Finding the pressure that gives CaHfAl2O6 (R32) the wanted change in volume per atom

We look for the pressure at which CaHfAl2O6 (R32) has a change in volume per atom of -3.0 %, within 0.2 %, and run PBEsol calculations in VASP 6.6.1 to find it. We pick the answer from 3, 6, 9 and 12 GPa, because those are the only settings we can run.

At 12 GPa, the first calculation yields -5.3 %. We begin at the edge of the range and get a value that is too low. This leaves one direction open, so we continue with 6 GPa and obtain -2.9 %. This meets the target of -3.0 % within the tolerance, which ends the search after two runs. Between the runs, an interpolation puts exactly -3.0 % at about 6.25 GPa.